Using optB88-vdW as run in SIESTA 5.4.2, calculations are performed for In2Cu3Ag3 (Pmm2) at several values of the share of Cu replaced by Au until its lattice parameter b lies within 0.040 Å of 8.657 Å. Runs can be carried out only at 0, 33.3, 66.7 and 100 %, so the answer has to be found among these settings.

At 33.3 %, the first run gives a value of 9.067 Å. This is too high, and a single run does not show which way the setting should move, so a second run is made at 0 %. It gives 8.656 Å. This result lies close enough to the target, so no further runs are needed. If the results are interpolated, the setting for exactly 8.657 Å comes out at roughly 0.1 %.